This search asks which of 11 crystals that contain aluminium has a formation energy of -1.2658 eV/atom to within 0.0500 eV/atom. Candidates are calculated one by one with LDA, using CP2K 2026.2.

The table below lists the mean nearest-neighbour distance of each candidate, taken from earlier calculations.

| candidate | structure | mean nearest-neighbour distance (Å) |
|---|---|---|
| Al5InPN5 | P3m1 | 1.9362 |
| AlInO3 | I4/mcm | 1.9212 |
| ScAlInN3 | Imm2 | 2.1068 |
| AlB2N3 | Fmm2 | 1.4847 |
| YAl2InN4 | P3m1 | 1.9686 |
| AlGa2InAs4 | Cm | 2.4551 |
| AlGa2As3 | Imm2 | 2.4336 |
| Al2GaInSb4 | P-4m2 | 2.6591 |
| AlGa2BSb4 | R3m | 2.4837 |
| Al5Sb2As2P | Cm | 2.4512 |
| AlInSbP | Pmm2 | 2.5018 |

The choice is guided by a trend seen in earlier results for crystals that contain aluminium: a larger mean nearest-neighbour distance mostly means a higher formation energy.

1. For AlGa2BSb4, the first candidate, the formation energy is 0.0917 eV/atom.
2. The result is above the target. Next is AlInO3, with a smaller mean nearest-neighbour distance of 1.9212 Å, which gives -2.4270 eV/atom.
3. Linear estimation from the last two results points to a mean nearest-neighbour distance of about 2.1805 Å. Next is ScAlInN3, closest at 2.1068 Å, giving -1.2192 eV/atom.

This crystal is the one we were looking for.